The question is which biaxial strain in the (0001) plane gives PtTe (R-3m) a Fermi velocity of 8.089 ×10⁵ m/s, within 0.010 ×10⁵ m/s. It was answered by calculations with LDA in GPAW 26.7.0. Be aware that the structures were not relaxed with the same method. The relaxation was done earlier with PBE+D3(BJ). Calculations are available only at the following settings: -2, -1, 0, +1 and +2 %.

The search begins at 0 %, which gives 7.978 ×10⁵ m/s.

That is too low, and one run alone does not show which way to move, so a second run was made at +2 %. It gives 7.827 ×10⁵ m/s.

The last step went the wrong way, so the next run is at -2 %, on the other side. It gives 8.083 ×10⁵ m/s.

With 8.083 ×10⁵ m/s at -2 %, the target of 8.089 ×10⁵ m/s is met. In total the search used three runs.